Target density of ZnAl2Se4 (I-42m): scan in biaxial strain in the (110) plane

Target: density of ZnAl2Se4 (I-42m) equal to 4.49 g/cm³ (tolerance 0.01 g/cm³). Varied: biaxial strain in the (110) plane. Method: PBEsol, the unnamed code. No runs are provided outside the set -2, -1, 0, +1 and +2 %.

The search starts at 0 %, which gives 4.42 g/cm³. −2 % is chosen next. The value so far is too low, and stretching a crystal usually lowers its density. The run with −2 % gives 4.56 g/cm³. From the last two points, a straight line predicts the target at about −1.0 %. Running at −1 %, the nearest available value, gives 4.49 g/cm³. The result matches 4.49 g/cm³ within the tolerance. The search ends after three runs.

The runs described above are listed below in the order in which they were made.

| strain (%) | density (g/cm³) |
|---|---|
| 0 | 4.42 |
| −2 | 4.56 |
| −1 | 4.49 |